At which biaxial strain in the (001) plane does the mean nearest-neighbour distance of ZrFe2 (cubic Laves) reach 2.580 Å, within 0.002 Å? To answer this I ran calculations with PBEsol in GPAW 26.7.0. The calculations can only be carried out at -1.5, -1, -0.5 and 0 %, so the answer is limited to these settings.

A first run at 0 % gave a value of 2.593 Å. With the result too high, I relied on the fact that stretching a crystal usually moves its atoms apart. That points towards -0.5 %, which gave 2.581 Å. As this is within the tolerance, no further runs were needed. The search took two runs in total.